To see where the volume per atom of HfO2 (P4_2/nmc) comes to 10.536 Å³ within 0.020 Å³, I varied the pressure and calculated each case with LDA in VASP. I can't choose the setting freely. The runs can be done at 0, 3, 6, 9 and 12 GPa and at no other values.

My first run, at 12 GPa, gave 10.036 Å³.

The last result was too low, and since pressure lowers the volume per atom, 6 GPa was the sensible next setting. That run gave 10.261 Å³.

Following a straight line through the last two results, I expected the target near -1.3 GPa. So I tried 0 GPa, the nearest setting, and got 10.523 Å³.

That falls within the tolerance, so I did not need further runs. It took three runs in all.